Our aim was to locate the strain along [001] under uniaxial stress at which Sr2ZrRuO6 (I4/m) has a density of 5.740 g/cm³, allowing a deviation of 0.005 g/cm³, and we did this through a series of PBE calculations in VASP 6.6.1. The set of settings we were able to run comprises -2, -1, 0, +1 and +2 % and nothing else.

A first run at 0 % yielded 5.792 g/cm³. The value obtained so far was too high, and since stretching a crystal usually lowers its density, the search moved to +2 %, which gave 5.740 g/cm³. Since this is within the tolerance, the search was complete.